The aim is to identify which of 14 crystals of space group P3m1 has a volume per atom of 18.5 Å³, to within 0.8 Å³. The volume per atom is calculated with PET-MAD-S 1.6 in UPET 0.3.1, one candidate at a time. The table below gives the mean atomic mass of the candidates, known before the search begins.

| candidate | mean atomic mass (u) |
|---|---|
| AlInSbAs | 84.62 |
| Ta2CN | 96.98 |
| In3P2N | 70.07 |
| Al2GaInSb4 | 90.69 |
| MgCd5Se3S3 | 76.62 |
| YSc2Ga3N6 | 39.34 |
| HfSi5C6 | 32.58 |
| Ga2InSb2P | 88.13 |
| Ti2MoCN2 | 38.62 |
| NbVBC | 41.67 |
| Zn2BeS3 | 39.33 |
| Al2InSb3 | 89.01 |
| TiTa | 114.41 |
| ScAlIn4N6 | 51.27 |

The choice of candidates draws on earlier results for crystals of space group P3m1, which indicate that a higher mean atomic mass mostly goes together with a larger volume per atom.

For Ta2CN, the first crystal considered, the volume per atom comes out as 13.5 Å³. To raise the result, a candidate with a higher mean atomic mass is selected, namely TiTa (114.41 u). It yields 18.0 Å³. The result matches the target of 18.5 Å³ within the tolerance, so this crystal is identified as the one sought.